Finding the biaxial strain in the (0001) plane that gives Zn4SeS3 (P3m1) a target volume per atom

Target: a volume per atom of 20.600 Å³ for Zn4SeS3 (P3m1), to within 0.040 Å³, by varying the biaxial strain in the (0001) plane. Calculations were done with Stillinger-Weber in LAMMPS. We can carry out calculations at -2, -1, 0, +1 and +2 %, and at no other settings.

The first run, at -1 %, gives 20.387 Å³.
Because stretching a crystal usually gives it more volume, a result that is too low calls for a move towards +1 %. That run gives 20.820 Å³.
From the last two runs, a linear estimate gives roughly 0.0 %. The run at 0 %, the closest available, yields 20.600 Å³.
Close enough to 20.600 Å³, so the search is complete.